Worked exercise: using PET-OMat-S in UPET, determine the strain along [110] under uniaxial stress for which the transverse strain of Co2SiGe (P4/mmm) equals 0.90 % to within 0.09 %. We are restricted to the settings -2, -1, +1 and +2 %, since runs are possible at these and at no others.

Starting at +1 %, the result is −0.50 %.

It is known that a crystal that is stretched in one direction usually shrinks across it. With the present result too low, that points us towards −2 %, and the calculation there gives 0.85 %. This meets the target of 0.90 % within the tolerance, and the search ends after two runs.